The uniaxial stress of Ga2Se3 (Cc) depends on the strain along [001] under uniaxial stress. We look for the strain along [001] under uniaxial stress at which it equals 1.277 GPa, within 0.100 GPa. All runs use PET-MAD-S 1.6 in UPET. Runs are possible only at the settings -2, -1, +1 and +2 %.

A first calculation at -1 % yields -0.738 GPa. Physics helps here: more stretching needs more tensile stress. The current value is too low. So we move to +1 %. Its result is 0.647 GPa. From the last two points, a straight line predicts the target at roughly +1.9 %. We choose +2 %, which is closest. The result is 1.323 GPa. That completes the search. The answer is +2 %, with a value of 1.323 GPa, after three runs.